**Searching among crystals of four elements for a target volume per atom**

Here the question was which of 16 crystals of four elements reaches a volume per atom of 15.072 Å³, to within 0.600 Å³. The candidates were done one after another with MACE-MPA-0 in MACE. For each candidate, the mean atomic mass is already known, as listed below.

| candidate | structure | mean atomic mass (u) |
|---|---|---|
| AlBiSbAs | R3m | 108.16 |
| HfSi2SnO8 | I-4 | 40.11 |
| Sr4TaRhO8 | C2/m | 54.45 |
| ZrHf2Pb3O9 | Cmm2 | 80.92 |
| Mn3In2Ru3C2 | P-4m2 | 72.17 |
| Cd5HgTe3S3 | P3m1 | 103.47 |
| Co2NiRuSi4 | R-3m | 48.75 |
| ScGaIn6O12 | R3 | 49.78 |
| GaCuBSe4 | I-4 | 65.71 |
| K2MgTiO4 | Pmm2 | 26.80 |
| Sr2FeRuO6 | Fm-3m | 42.81 |
| CaZr2PbO6 | I-42m | 52.57 |
| TiZnCo6C2 | P4/mmm | 49.09 |
| Ti4TaAl9Mo2 | Pmmm | 50.45 |
| Co3RuSi2Ge2 | Cm | 59.91 |
| Sr2CaOsO6 | Fm-3m | 50.15 |

The choice is guided by earlier results for crystals of four elements: in those, a higher mean atomic mass mostly came with a larger volume per atom. Starting with TiZnCo6C2, the calculated volume per atom is 10.405 Å³. Since the value falls short, the next candidate is GaCuBSe4, whose mean atomic mass of 65.71 u is higher. The result is 21.044 Å³. A straight line through the last two results puts the target at a mean atomic mass of about 56.38 u. Of the crystals left, Sr4TaRhO8 comes nearest (54.45 u), and it gives 14.667 Å³. This is close enough to the target of 15.072 Å³, so the search ends here, after three runs.